The biaxial strain in the (100) plane at which Cs2SbCl6 (I4_1/amd) reaches a target volume per atom

The question here is which biaxial strain in the (100) plane sets the volume per atom of Cs2SbCl6 (I4_1/amd) to 30.16 Å³, within 0.08 Å³, and we answer it with PBEsol calculations in VASP 6.6.1. Only the settings -4.5, -3, -1.5 and 0 % are open to calculation.

We start at 0 % and obtain 30.64 Å³.

The current result is too high. It is known that stretching a crystal usually gives it more volume. The search accordingly steps to -1.5 %, where the value becomes 30.14 Å³.

This lies within the tolerance of the target, so the search ends.

By interpolation, we estimate that exactly 30.16 Å³ lies at about -1.44 %.